Target minimum direct gap for NaN3 (R-3m): search over pressure

Task: find the pressure at which the minimum direct gap of NaN3 (R-3m) reaches 4.17 eV, within 0.02 eV. Each run calculates the minimum direct gap with LDA in ABINIT. All calculations use structures relaxed earlier with r2SCAN. Runs are possible only at 0, 1.5, 3 and 6 GPa.

Run 1 at 0 GPa: 4.31 eV. The first run used an end of the available range and gave a value above the target. Only settings on one side remain, so 1.5 GPa is run next. It gives 4.26 eV.

Drawing a straight line through the last two runs puts the target at about 4.2 GPa. The run at 3 GPa, nearest to it, gives 4.21 eV. The last step moved toward the target without reaching it. At 6 GPa, further on, the result is 4.11 eV. No setting meets the tolerance. 3 GPa and 6 GPa are neighbours whose results bracket 4.17 eV, and the closer of the two is 3 GPa at 4.21 eV. Linear interpolation places the target near 4.2 GPa.